Calculations with SevenNet-l3i5 in SevenNet 0.13.0, one candidate at a time, should find which of 12 crystals that contain magnesium has a maximum zone-centre phonon frequency without LO shift of 528.30 cm⁻¹ within 20.00 cm⁻¹. For each candidate, the bulk modulus is already known from earlier calculations:

| candidate | bulk modulus (GPa) |
|---|---|
| MgAu4Ge (P-6m2) | 99.16 |
| Mg2SnPF3 (P4/mmm) | 63.67 |
| LuMgScGe2 (Cmmm) | 75.71 |
| MgCo6Si6 (P6/mmm) | 191.69 |
| MgGeO3 (Pnma) | 186.10 |
| MgScGa3CdO8 (R3m) | 150.78 |
| MgCuO2 (P-6m2) | 124.67 |
| Mg4TeSeS2 (P3m1) | 44.73 |
| MgIn4CdO8 (F-43m) | 134.44 |
| Mg3Zn2CdO6 (P3m1) | 113.32 |
| MgCdSn2O6 (R3) | 131.86 |
| MgHgO2 (P3m1) | 94.12 |

Earlier results for crystals that contain magnesium guide the search. In these crystals, the maximum zone-centre phonon frequency without LO shift is mostly higher when the bulk modulus is higher.

A first calculation for MgIn4CdO8 yields 585.60 cm⁻¹. The result lies above the target. We therefore turn to Mg3Zn2CdO6, whose bulk modulus of 113.32 GPa is lower, and obtain 587.11 cm⁻¹. Here the rule of thumb fails: Mg3Zn2CdO6 moves away from the target, which shows that the bulk modulus is only part of the picture. A lower bulk modulus should bring the value down, so we try MgHgO2 (94.12 GPa) and find 516.49 cm⁻¹. This value meets the target of 528.30 cm⁻¹, so the search has found its crystal.